## Finding the biaxial strain in the (100) plane that gives Zn3CdSe2S2 (Cmm2) a chosen band gap

For Zn3CdSe2S2 (Cmm2), the question is which biaxial strain in the (100) plane brings the band gap to 0.990 eV within 0.010 eV. Calculations with PBE in Quantum ESPRESSO were used to find out. Only a fixed set of settings was available for the calculations, namely 0, +0.8, +1.6 and +2.4 %, so the answer has to be one of these.

I started at 0 %, which gives 1.155 eV. The first run used the setting at one end of the available range, and the value it gave was too high. This meant that only the settings on one side of it were left to try, so the next run used +0.8 %, which gave 1.073 eV.

A linear estimate from the last two runs puts the target at roughly +1.61 %, so the next run was at +1.6 %, the closest setting available. It gives 0.986 eV. As this falls within the tolerance, no further runs were needed.

For reference, every run is summarised in the following table in the order it was performed.

```
strain (%)  band gap (eV)
0                   1.155
0.8                 1.073
1.6                 0.986
```